To find which of 11 crystals of space group I4/mmm reaches a maximum atomic spin moment of 2.28 μB within 0.20 μB, candidates are calculated in turn with PBE+U in VASP 6.6.1. Previous calculations supply the volume per atom of all candidates, as shown in the table below.

| candidate | volume per atom (Å³) |
|---|---|
| Ca2In2NiO6 | 13.5 |
| Eu2Ru5Si9 | 15.3 |
| GdIn7Pt2 | 23.7 |
| Sr2CoAu2O6 | 13.8 |
| La4Co2NiO10 | 12.2 |
| V3BiO4F6 | 10.3 |
| Cs2KMn2F7 | 18.4 |
| K3Mn2F7 | 16.5 |
| K2NaMnF6 | 15.2 |
| Ba5Fe2SbO10 | 16.8 |
| BaLa2Ni2O7 | 13.2 |

The search is guided by a trend seen in earlier results for crystals of space group I4/mmm, where a larger volume per atom mostly comes with a larger maximum atomic spin moment.

For BaLa2Ni2O7, the first candidate, the result is 1.48 μB. To raise the value toward the target, we move to a larger volume per atom with K2NaMnF6, whose volume per atom is 15.2 Å³. Its result is 3.81 μB. Joining the last two results with a straight line points to a volume per atom of about 13.9 Å³. Among those still untried, Sr2CoAu2O6 (13.8 Å³) is nearest, and its result is 2.39 μB. This is the crystal the search was looking for, so no further candidates need to be checked.